# Target substitution energy in cadmium-doped crystals

The target is a substitution energy of 0.599 eV, within 0.100 eV. The candidates are 11 cadmium-doped crystals. They are calculated one after the other with PBE in the unnamed plane-wave code. We start from earlier calculations of the change in volume per atom. The table gives it for every candidate.

| candidate | crystal structure | defect | change in volume (%) |
|---|---|---|---|
| ScAlIn2N4 | P2/m | Cd-doped, −1% biaxial strain in the (001) plane, cell of 32 atoms | 0.101 |
| BaCaSb4 | Pm | Cd-doped, cell of 24 atoms | -0.266 |
| NaAu2 | cubic Laves | Cd-doped, cell of 24 atoms | -0.591 |
| Li2TaNbO6 | R3 | Cd-doped, cell of 40 atoms | 2.770 |
| NaMnO2 | P2/c | Cd-doped, cell of 32 atoms | 1.347 |
| GaIn3N4 | Cm | Cd-doped, +1.2% biaxial strain in the (001) plane, cell of 32 atoms | 1.056 |
| CuInS2 | P6_3/mmc | Cd-doped, cell of 32 atoms | 2.139 |
| Al13Os4 | C2/m | Cd-doped, cell of 34 atoms | 1.289 |
| AlGaFeCo | P4mm | Cd-doped, cell of 32 atoms | 1.851 |
| LuScSi2O7 | C2 | Cd-doped, cell of 44 atoms | 1.925 |
| Tl6BiSb5 | P-4m2 | Cd-doped, cell of 24 atoms | -1.254 |

Earlier results for cadmium-doped crystals show that a larger change in volume per atom mostly goes with a higher substitution energy. This guides the choice among these candidates. The first candidate is Cd-doped NaMnO2. Its substitution energy comes out at 2.868 eV. This is too high. The next candidate should have a smaller change in volume per atom. Cd-doped ScAlIn2N4, at 0.101 %, gives 1.695 eV. By a linear estimate, the target corresponds to a change in volume per atom of about -1.063 %. Among those left, Cd-doped Tl6BiSb5 (-1.254 %) is closest. The calculation gives -0.150 eV. A linear estimate from the last two results points to a change in volume per atom of about -0.704 %. The closest candidate left is Cd-doped NaAu2, with -0.591 %. Its result is 0.656 eV. Its result lies within the tolerance of the target value, 0.599 eV. This crystal is the one sought.